## The strain along a shortest lattice vector under uniaxial stress at which Hf2Ti2TeSe3S4 (single layer) reaches a set band gap

The target is a band gap of 0.17 eV for Hf2Ti2TeSe3S4 (single layer), with a tolerance of 0.01 eV. The setting varied is the strain along a shortest lattice vector under uniaxial stress. Each run uses r2SCAN in VASP 6.6.1. Calculations are available only at -0.75, 0, +0.75 and +1.5 %.

The search starts at 0 %. The result is 0.21 eV. The value so far is above the target. The direction of change is not yet known. A second run at -0.75 % gives 0.17 eV. The tolerance is met. The search took two runs in total.